Determination of the strain along [001] under uniaxial stress at which NbSi2BiO8 (I-4m2) attains a target minimum direct gap

The aim was to find the strain along [001] under uniaxial stress for which the minimum direct gap of NbSi2BiO8 (I-4m2) equals 0.978 eV to within 0.010 eV. To this end, PBE calculations were run with Quantum ESPRESSO 7.5. No runs can be carried out except at 0, +0.75, +1.5 and +2.25 %.

Initially, 0 % was used, and 1.122 eV was obtained. A value above the target was obtained in the first run, which used a setting at one end of the range. The search is therefore continued on the one remaining side, with +0.75 %. The result is 1.067 eV. Drawing a straight line through the last two points yields about +1.96 % for the target. The next run was therefore performed at +2.25 %, giving 0.955 eV. The runs at +0.75 % and +2.25 % lie on either side of the target. Accordingly, +1.5 % was tried next, yielding 1.011 eV. The search is ended without a suitable setting. For the neighbouring settings +1.5 % and +2.25 %, results on either side of 0.978 eV were obtained, and neither lies within the tolerance. The nearest result, 0.955 eV, was given by +2.25 %. Linear interpolation between the two places the target at about +1.94 %.